Runs with r2SCAN in the unnamed code are made on 9 crystals of four elements, one candidate at a time, to find one with an effective hole mass of 0.37 mₑ to within 0.03 mₑ. The band gap of each candidate is known from earlier calculations:

| candidate | structure | band gap (eV) |
|---|---|---|
| Zn5Hg2Te6Se | Imm2 | 0.805 |
| Y2Sc3AlN6 | C2/m | 0.598 |
| AlInBAs3 | Cm | 0.640 |
| Mg3ZnTe2Se2 | C2 | 2.638 |
| La3Lu3Ga2O10 | Fmm2 | 0.952 |
| Sc2AlInN4 | Pmmm | 1.279 |
| ZnAl2SiAs4 | I-42m | 1.637 |
| Mg2CdHg3O6 | C2/m | 1.833 |
| Al2Ga3InSb6 | Cm | 0.389 |

For crystals of four elements, earlier data show a larger effective hole mass mostly accompanying a larger band gap. That trend informs which candidate comes next.

1. First up is AlInBAs3, which gives 0.16 mₑ.
2. Below target, hence a candidate with a larger band gap: Zn5Hg2Te6Se, with 0.805 eV, giving 0.37 mₑ.

This is the crystal we were looking for, so the search stops here.